## Target minimum direct gap for TaVO5 (P2/m): search over pressure

At which pressure does the minimum direct gap of TaVO5 (P2/m) come to 1.638 eV, within 0.006 eV? Calculations with PBEsol in VASP are used to answer this. Runs can be performed at 0, 5, 10 and 15 GPa, and at no other setting.

Run 1 is made at 0 GPa and gives 1.564 eV. The first run used the extreme setting at one end of the available range, and its value was already too low. Only settings on one side of it could therefore raise the value, and the next run used 10 GPa, which gave 1.636 eV. This meets the target within the tolerance. In total, two runs were needed.